### Tuning the volume per atom of ScAl2N3 (P3m1) by strain along [0001] under uniaxial stress

The question is which strain along [0001] under uniaxial stress brings the volume per atom of ScAl2N3 (P3m1) to 11.772 Å³, within 0.010 Å³. It is answered by PBEsol calculations carried out with VASP. Runs are available at 0, +1, +2 and +3 % and at no intermediate or further settings.

The first calculation is done at 0 % and gives 11.703 Å³. It is known that stretching a crystal usually gives it more volume. With the current value too low, this points to +1 % as the next setting. The run gave 11.770 Å³. This meets the target within the tolerance. The search stops here, with two runs made in total.